We determine the biaxial strain in the (10-10) plane at which the minimum direct gap of LaScAl2O6 (P-3m1) reaches 3.829 eV to within 0.007 eV, using PBE calculations performed with VASP 6.6.1. Runs could be performed exclusively at -0.5, 0, +0.5 and +1 %, and no intermediate settings were considered.

We begin at 0 %, which gives 3.884 eV.

This value is too high, and since a single run does not indicate the direction of change, a second run is made at +1 %. It gives 3.754 eV.

From a linear estimate through the last two points, the target is expected near +0.42 %. We therefore run at +0.5 %, the closest available setting, and obtain 3.827 eV.

The value thus meets the target of 3.829 eV within the stated tolerance, and the search ends here after three runs.

A summary of all runs, arranged in the order in which they were made, is provided below.

```
strain (%)  minimum direct gap (eV)
0                             3.884
1                             3.754
0.5                           3.827
```